Which of 12 crystals of space group P2_1 that contain oxygen has a minimum direct gap of 2.7 eV, within 0.1 eV? The minimum direct gap is calculated for one candidate at a time, with r2SCAN in VASP. All structures were first relaxed with PBEsol, and the calculations were then performed on them.

The candidates and their known mean atomic mass are as follows.

| candidate | mean atomic mass (u) |
|---|---|
| YTaO4 | 55.6 |
| NbAlO4 | 30.6 |
| SiGeO4 | 27.5 |
| ZrHfO4 | 55.6 |
| ScNbO4 | 33.6 |
| TiSiO4 | 23.3 |
| LuNbO4 | 55.3 |
| SnO2 | 50.2 |
| AlPO4 | 20.3 |
| AlNO4 | 17.5 |
| SiGeN2O | 28.9 |
| YNbO4 | 41.0 |

Among crystals of space group P2_1 that contain oxygen, a higher mean atomic mass has mostly been found together with a smaller minimum direct gap in earlier results. The search makes use of this. The calculation for TiSiO4, the first candidate, yields 4.6 eV. The value is above the target, which points to a higher mean atomic mass. Accordingly, SnO2 (mean atomic mass 50.2 u) is calculated and gives 2.7 eV. This crystal is therefore the one that was sought, and the search ends here.